The aim is to locate the strain along [010] under uniaxial stress for which the band gap of Ta3VN4O4 (Cm) comes to 1.191 eV within 0.003 eV, using RPBE in SIESTA. Runs are only possible at -3, -1.5, 0, +1.5 and +3 %, so the answer has to come from one of those settings.

The search begins at 0 %, which gives 1.182 eV. That is too low, and since a single run does not show which way to go, a second run was made at +1.5 %, giving 1.199 eV. Since 0 % and +1.5 % are neighbours and their results fall on either side of 1.191 eV, there is no setting left between them to try. Neither is within the tolerance, so the best we can report is +1.5 % with 1.199 eV, along with a linear estimate of about +0.8 % for where the target would be reached.